The aim is to find the pressure at which the lattice parameter b of SnF4 (C2/c) reaches 4.9423 Å, to within 0.0030 Å. This is determined from calculations with PET-OMat-S+D3(BJ) in UPET 0.3.1. Results can only be obtained for 0, 1, 2, 3 and 4 GPa.

The first run, at 0 GPa, gives 4.9664 Å. At this stage the result is too high. It is known that pressure usually shortens the lattice parameters, so the search moved to 1 GPa, which gave 4.9559 Å. A straight line through the last two runs reaches the target at about 2.3 GPa. The nearest available setting is 2 GPa, which gives 4.9434 Å. That is close enough to the target of 4.9423 Å, and the search stops after three runs.

All runs described above are listed below in the order in which they were carried out.

| pressure (GPa) | b (Å) |
|---|---|
| 0 | 4.9664 |
| 1 | 4.9559 |
| 2 | 4.9434 |